Which biaxial strain in the (010) plane gives FeSe2 (Pnnm) a density of 7.018 g/cm³, within 0.020 g/cm³? Calculations with WC in SIESTA will tell us. Our options for the calculation are -1, 0, +1 and +2 %. Any answer has to be one of these.

The first run, at 0 %, gives 7.233 g/cm³.

We are too high at this point. The physics helps here: stretching a crystal usually lowers its density. So we move to +1 %, and that gives 7.118 g/cm³.

From a linear estimate based on the last two runs, the target should be near +1.9 %, so the next run is at +2 %, the nearest available, giving 7.005 g/cm³.

Close enough to 7.018 g/cm³, and the search ends after three runs.